# Finding the biaxial strain in the (001) plane at which PHF2 (P2_12_12_1) reached a chosen volume per atom

For PHF2 (P2_12_12_1), the biaxial strain in the (001) plane was varied to bring the volume per atom to 12.108 Å³, within 0.030 Å³. Each run was an r2SCAN+D3(BJ) calculation in VASP. For this question, the available settings were -2.25, -1.5, -0.75 and 0 %, and each run used one of these values.

At -1.5 %, the first calculation gave 11.885 Å³. At this point the value was too low. From physics, stretching a crystal usually gives it more volume. Following this, -0.75 % was run next and gave 12.043 Å³. The change went the right way but fell short of the target, so I went further, to 0 %. It gave 12.195 Å³. The search stopped with no setting inside the tolerance. Between the neighbouring settings -0.75 % and 0 % the result passed 12.108 Å³, but neither point was near enough. The closest was -0.75 %, which gave 12.043 Å³. Drawing a straight line between the two results gave roughly -0.43 % for the target.